I searched for the pressure at which the calculated volume per atom of HgMo4Pb (C2/m) equals 17.00 Å³ within 0.05 Å³. All runs used PBEsol in VASP 6.6.1. I could run the calculations only at the following settings: 0, 3, 6 and 12 GPa.

The starting point was 6 GPa, where the value came out as 16.78 Å³. It is known that pressure lowers the volume per atom. Because the current value was too low, this pointed to 0 GPa as the next setting, and the run there gave 17.30 Å³. A linear estimate from the last two results puts the target near 3.5 GPa. I used the closest available setting, 3 GPa, which gave 17.02 Å³. The result meets the target of 17.00 Å³ within the tolerance, which ended the search after three runs.